Using VASP with AM05, I went through 14 crystals that contain gallium one at a time to find one with a band gap of 3.917 eV, within 0.200 eV. The crystal structures were relaxed with PBEsol beforehand.

The candidates, with their mean atomic mass, which is known already:

| candidate | structure | mean atomic mass (u) |
|---|---|---|
| ScGaIn2N4 | R-3m | 50.04 |
| LiMgGa2Ge2 | P3m1 | 52.66 |
| Al3GaS4 | I-42m | 34.86 |
| ScAl3Ga2N6 | Cm | 29.12 |
| Ga2InBi3N6 | P3m1 | 80.44 |
| Y3Al2GaIn2N8 | Cm | 45.76 |
| Ga3In2As5 | R3m | 81.34 |
| GaF3 | R-3c | 31.68 |
| ScAl2GaO6 | R3 | 26.46 |
| Ga2HgTe4 | I-4 | 121.49 |
| AlGa | CsCl type | 48.35 |
| GaAgO2 | R-3m | 52.40 |
| YAlGa2N4 | Pm | 38.92 |
| AlGaO3 | R3c | 28.94 |

Past results on crystals that contain gallium point one way. A higher mean atomic mass usually comes with a smaller band gap, and that helps decide what to try.

I started with AlGa, which gives a band gap of 0.000 eV.

Too low. Going to a lower mean atomic mass, I picked ScAl2GaO6 (26.46 u), which gives 4.747 eV.

A linear estimate from the two most recent results suggests a mean atomic mass of approximately 30.29 u. The nearest remaining candidate is ScAl3Ga2N6, with 29.12 u, which yields 3.190 eV.

The result is below the target, so the next candidate should have a lower mean atomic mass. AlGaO3 has 28.94 u and comes out at 4.003 eV.

That matches the target of 3.917 eV, and the search is done after four runs.